The question addressed here is which of 11 crystals of two elements has a maximum zone-centre phonon frequency without LO shift of 205.3 cm⁻¹, within 10.0 cm⁻¹. The maximum zone-centre phonon frequency without LO shift is calculated with PBE+rVV10L in VASP for one candidate at a time.

The mean atomic mass of each candidate is already known and is listed in the table below.

| candidate | structure | mean atomic mass (u) |
|---|---|---|
| Ag3Au | Cu3Au type | 130 |
| ZrSe2 | CdI2 type | 83 |
| AuPd3 | Cu3Au type | 129 |
| NbN | rock salt | 53 |
| YB2 | P6/mmm | 37 |
| MgO | rock salt | 20 |
| PbSe | rock salt | 143 |
| HfN | rock salt | 96 |
| TiSi | Cmmm | 38 |
| LiRh | WC type | 55 |
| SnO | P4/nmm | 67 |

Previous results for crystals of two elements suggest an opposing trend: where the mean atomic mass is higher, the maximum zone-centre phonon frequency without LO shift is mostly lower, and the search draws on this. Starting with NbN, the calculation gives a maximum zone-centre phonon frequency without LO shift of 390.6 cm⁻¹. With the value too high, the next choice is HfN, which has a higher mean atomic mass of 96 u and gives 495.4 cm⁻¹. With HfN, the result moves away from the target rather than towards it, indicating that the mean atomic mass is not the whole story. The search continues with the remaining candidates. Because the value exceeds the target, Ag3Au is tried next, since its mean atomic mass of 130 u is higher. It returns 163.1 cm⁻¹. A straight line through the last two results puts the target at a mean atomic mass of about 126 u. Among the remaining candidates, AuPd3 comes nearest, with 129 u, and it gives 201.9 cm⁻¹. This crystal thus meets the target of 205.3 cm⁻¹, which concludes the search.